Which of 13 crystals that contain germanium has a formation energy of -0.304 eV/atom, within 0.050 eV/atom? The formation energy is computed one candidate at a time with PBEsol in VASP 6.6.1. For all candidates the mean atomic mass is known already:

| candidate | mean atomic mass (u) |
|---|---|
| ZrIr6Si3Ge3 (P-6m2) | 119 |
| Ni2IrSi2Ge (Pm) | 73 |
| NiPd5Ge3 (Amm2) | 90 |
| Ni3IrSi3Ge (Pm) | 66 |
| Ge3CO8 (C2) | 30 |
| MgGeN2 (R3m) | 31 |
| Ge2PbS3 (Immm) | 75 |
| SiGeP2O (Cc) | 36 |
| HfSi2Ge2Sn3O16 (Pmm2) | 41 |
| GeSn2Se4 (C2/m) | 89 |
| NiPdIr2Si3Ge (Pm) | 88 |
| TaPdGe (P4/nmm) | 120 |
| TiGe3N4O2 (P1) | 35 |

Going by past results for crystals that contain germanium, those with a higher mean atomic mass mostly show a higher formation energy, and the candidate is chosen accordingly.

Ni3IrSi3Ge goes first and gives a formation energy of -0.566 eV/atom. As the value fell short of the target, Ge2PbS3, whose mean atomic mass is higher at 75 u, was calculated next and gave -0.324 eV/atom. That is the one, so no further candidates need to be checked.